## Choosing one of the crystals of space group P-1 that contain oxygen by its band gap

The question here was which of the 9 crystals of space group P-1 that contain oxygen reaches a band gap of 3.4 eV to within 0.1 eV. I used rev-vdW-DF2 in Quantum ESPRESSO and calculated the candidates one after the other. Since the mean atomic mass was already available for all candidates, I collected it in this table.

```
candidate,mean atomic mass (u)
PbC2O4,42.17
Sn5PbO8,66.34
SnPb5O8,91.62
GePb5O8,88.33
Sn3SeO6,53.11
As2PH5O10,19.21
P3H5O10,14.33
AsP2H5O10,16.77
SiPb5O8,85.15
```

My choice was guided by a trend in earlier results for crystals of space group P-1 that contain oxygen: those with a higher mean atomic mass mostly have a smaller band gap. I began the search with Sn3SeO6 and obtained 1.5 eV. Since the result was below the target, I moved to a lower mean atomic mass and tried AsP2H5O10 (16.77 u), which gave 3.8 eV. A straight line through the last two results puts the target at a mean atomic mass of about 23.09 u. Of the candidates left, As2PH5O10 (19.21 u) comes nearest, and it gave 3.4 eV. So this is the crystal I was searching for, and I stopped at this point.